# Screening elemental crystals by Young's modulus

The aim is to find, among 8 elemental crystals, one whose Young's modulus comes to 69 GPa, within 10 GPa. I ran LDA in Quantum ESPRESSO 7.5 for one candidate at a time. Each candidate's mean nearest-neighbour distance is known from earlier calculations and is given in the following table.

```
candidate	mean nearest-neighbour distance (Å)
Ru (fcc)	2.65
Te (P3_121)	2.92
Se (P3_221)	2.45
Si (diamond)	2.34
Tl (bcc)	3.28
Ni (fcc)	2.42
Mg (hcp)	3.12
Cu (fcc)	2.49
```

Among elemental crystals, the earlier calculations mostly pair a larger mean nearest-neighbour distance with a lower Young's modulus. I applied this rule only to elemental crystals when choosing the next candidate.

The search began with Si, which gave a Young's modulus of 156 GPa. Too high. I picked Se next, with a larger mean nearest-neighbour distance of 2.45 Å, and obtained 63 GPa. That matches the target of 69 GPa within the tolerance, which makes this crystal the one sought. The search took two runs.